GaIn3P4 (Pm): bulk modulus controlled by share of In replaced by Al

We look for the share of In replaced by Al that brings the bulk modulus of GaIn3P4 (Pm) to 78.31 GPa, within 0.90 GPa, using r2SCAN calculations in the unnamed code. Runs are possible only at the following settings: 0, 33.3, 66.7 and 100 %.

At 66.7 % the first run gives 83.06 GPa.
Since the value is too high and the direction is not yet known, the next run is at 33.3 %. It gives 77.74 GPa.
The target 78.31 GPa is met within the tolerance, and the search ends.
Interpolation between the runs puts exactly 78.31 GPa at about 36.9 %.